The strain along [110] under uniaxial stress at which the mean nearest-neighbour distance of ZrHfO4 (P-4m2) comes to 2.0789 Å, within 0.0005 Å, is sought. Calculations were performed with PBE in Quantum ESPRESSO. No settings other than 0, +1, +2 and +3 % were considered in the calculations.

A first run is made at 0 %. It gives 2.0756 Å. The next run used +1 %, which gave 2.0792 Å. This setting was chosen on the side indicated by physics, since stretching a crystal usually moves its atoms apart and the preceding value was too low. The deviation from the target is within the tolerance. The search was therefore closed.